The volume per atom of LuCoRh (Imma) as a function of the biaxial strain in the (001) plane

The target is a volume per atom of 14.88 Å³ for LuCoRh (Imma), with a tolerance of 0.04 Å³. The setting to be varied is the biaxial strain in the (001) plane. All runs use PBEsol in the unnamed plane-wave code. Runs are possible at -3, -1.5, 0, +1.5 and +3 %, and at no other setting.

The first run, at -1.5 %, gives 15.08 Å³. So far the result is too high. It is known that stretching a crystal usually gives it more volume. The search therefore moves to -3 %. The value there is 14.90 Å³. This lies within the tolerance of the target, so the search ends.